Solution: the share of Si replaced by Sn needed for a given lattice parameter a of Si2GeN4 (I-42d)

We look for the share of Si replaced by Sn that brings the lattice parameter a of Si2GeN4 (I-42d) to 6.7353 Å, allowing a deviation of 0.0400 Å. Each run uses PBEsol in VASP 6.6.1. Keep in mind that the crystal can be computed at 0, 25, 50, 75 and 100 % only.

We start at 100 %. The result is 7.2658 Å.

Next comes 50 %, which gives 6.8702 Å. It is chosen because the first run, made at the extreme setting, gave a value that was too high, so only settings on the opposite side are left to try.

From a straight line through the two latest points, the target should be near 33 %. At 25 %, the nearest possible setting, we get 6.7204 Å.

Since this value lies within the tolerance, no further run is needed.

For reference, all runs from this solution are collected here in the order they were carried out.

\begin{tabular}{lr}
\hline
share replaced (\%) & a (Å) \\
\hline
100 & 7.2658 \\
50 & 6.8702 \\
25 & 6.7204 \\
\hline
\end{tabular}